## Which number of layers gives the wanted minimum direct gap for GaInS2 (P6_3mc)

At which number of layers does the minimum direct gap of GaInS2 (P6_3mc) equal 1.125 eV, within 0.070 eV? Calculations with r2SCAN+D3(BJ) in the unnamed plane-wave code settle it. Only 1, 2, 3 and 4 layers can be used. Other settings are not available for runs.

The search starts at 1 layer. The result is 2.526 eV.

The first run used the setting at one end of the range. Its value was too high. Only settings on one side remain. The next run uses 2 layers. It gives 1.902 eV.

The last step closed part of the gap. Going further, to 4 layers, gives 1.095 eV.

The target is met. The search ends here, after three runs.